### Screening crystals that contain copper by formation energy

Among 12 crystals that contain copper, we look for a formation energy of −0.5045 eV/atom within 0.0300 eV/atom, computing each candidate with r2SCAN in VASP.

Earlier calculations give the mean nearest-neighbour distance for every candidate, as the following table shows.

| candidate | structure | mean nearest-neighbour distance (Å) |
|---|---|---|
| Al4CuIr | Pmmn | 2.51 |
| CuAuSnBi | P3m1 | 2.70 |
| Ta2CuRu | Cmmm | 2.75 |
| CdCu2SnSe2S2 | Fmm2 | 2.39 |
| TiTaCuRu | P4mm | 2.65 |
| AlCuSeS | P-4 | 2.32 |
| Mg2AlCuTe4 | I-42m | 2.67 |
| ZnCuS2 | P3m1 | 2.28 |
| VCu3S4 | I-42m | 2.23 |
| Cu2HgSiTe4 | Pmn2_1 | 2.59 |
| CuRh | WC type | 2.63 |
| Cu2AuSn | Heusler | 2.73 |

Among crystals that contain copper, a larger mean nearest-neighbour distance mostly goes with a higher formation energy, according to earlier results. We use this to pick the next candidate.

We begin with Cu2HgSiTe4 and find −0.1485 eV/atom. Since the result is too high, we go to a smaller mean nearest-neighbour distance: CdCu2SnSe2S2, at 2.39 Å, gives −0.4881 eV/atom. This crystal matches the target of −0.5045 eV/atom, and the search stops after two runs.